Goal: among 12 crystals that contain strontium, find one whose longitudinal speed of sound is 3.250 km/s, allowing 0.090 km/s either way. We run PET-OMAD-S in UPET for one candidate at a time. The table below lists the volume per atom for each candidate, as found in earlier calculations.

| candidate | volume per atom (Å³) |
|---|---|
| SrGeTeS6 (P-31c) | 24.4 |
| Sr2ZnN2 (I4/mmm) | 18.5 |
| SrCa3Si8 (C222) | 20.5 |
| BaSrLi2P2 (Imm2) | 23.2 |
| SrO (rock salt) | 16.8 |
| SrLi (CsCl type) | 36.5 |
| SrAu2Si2 (I4/mmm) | 19.4 |
| SrAl2H2 (P-3m1) | 16.0 |
| SrZn2Ag2 (I4/mmm) | 20.8 |
| SrCl2 (Pnnm) | 32.5 |
| BaSrFe4P4 (Cmmm) | 16.6 |
| SrCd2Si2 (I4/mmm) | 21.7 |

In earlier results for crystals that contain strontium, the crystals with a lower longitudinal speed of sound were mostly the ones with a larger volume per atom, so we use the volume per atom to guide the search.

We start with SrAl2H2, which gives 5.441 km/s. To bring the value down, we choose a crystal with a larger volume per atom, namely SrCl2 (32.5 Å³). The result is 3.941 km/s. Too high, so the next candidate should have a larger volume per atom. We take SrLi (36.5 Å³) and get 3.219 km/s. This is close enough to the target of 3.250 km/s, so the search ends with this crystal after three runs.